### Crystals that contain oxygen screened for minimum direct gap

The search looks among 15 crystals that contain oxygen for one with a minimum direct gap of 1.20 eV ± 0.20 eV. Candidates are calculated one by one with revPBE in GPAW 26.7.0. Before the property calculations, each structure was relaxed with PBEsol. Known values of mean atomic mass for all candidates:

```
candidate          mean atomic mass (u)
Ca2ZrSnO6 (Pmm2)                   38.6
ZrSiO4 (I4_1/amd)                  30.6
SiO2 (Pna2_1)                      20.0
TaVO5 (I4mm)                       44.6
SrSn2PbO6 (I-42m)                  62.8
Nb4Ag2O11 (C2/m)                   44.9
TaAlO4 (P-42_1m)                   45.3
GeSnO4 (Cmmm)                      42.6
KNbO3 (Amm2)                       36.0
V2CdO6 (C2/m)                      34.5
Zr2TiSiO8 (I-4m2)                  32.2
GeO2 (P3_121)                      34.9
SiO2 (P3_121)                      20.0
LaScO3 (P3m1)                      46.4
CuScO2 (P6_3/mmc)                  35.1
```

Within crystals that contain oxygen, earlier results link a higher mean atomic mass to a smaller minimum direct gap in most cases. Candidates are chosen with this in mind.

The first candidate is CuScO2, with a minimum direct gap of 2.42 eV. Too high. Next is TaVO5, whose mean atomic mass is higher at 44.6 u. Result: 0.20 eV. Linear estimate from the last two results: a mean atomic mass of about 40.3 u. Nearest remaining candidate: Ca2ZrSnO6 (38.6 u). Result: 3.05 eV. From a straight line through the last two points, the target lies at a mean atomic mass of about 42.5 u, so GeSnO4, the nearest remaining candidate at 42.6 u, is next and gives 1.06 eV. The search therefore ends: this is the crystal sought.